Which of 14 crystals of space group Pm-3m that contain arsenic comes to a density of 6.401 g/cm³, within 0.200 g/cm³, was determined through successive PBEsol calculations in GPAW, one candidate per run.

Each candidate's mean atomic mass, which is known in advance, appears in the following table.

\begin{tabular}{lr}
\hline
candidate & mean atomic mass (u) \\
\hline
Ba3SbAs & 121.73 \\
Ca3BiAs & 80.83 \\
Ca3AsCl3 & 43.07 \\
As & 74.92 \\
Ga3AlAs4 & 66.98 \\
Ca3AsN & 41.83 \\
Cd3SbAs & 106.78 \\
Y4Bi3As & 132.19 \\
Sc4As3P & 54.45 \\
In4AsN3 & 72.03 \\
Al4AsP3 & 34.47 \\
Ca3GeAs & 53.56 \\
GaAl3As4 & 56.29 \\
Sr3BiAs & 109.35 \\
\hline
\end{tabular}

For crystals of space group Pm-3m that contain arsenic, earlier calculations indicate that the density is mostly higher where the mean atomic mass is higher. The search made use of this. The search begins with Ga3AlAs4, which gives 5.965 g/cm³. The value being too low, the search turns to As, which has a higher mean atomic mass (74.92 u). Its calculated value is 6.376 g/cm³. This crystal is therefore the one that was sought, and the search ended there.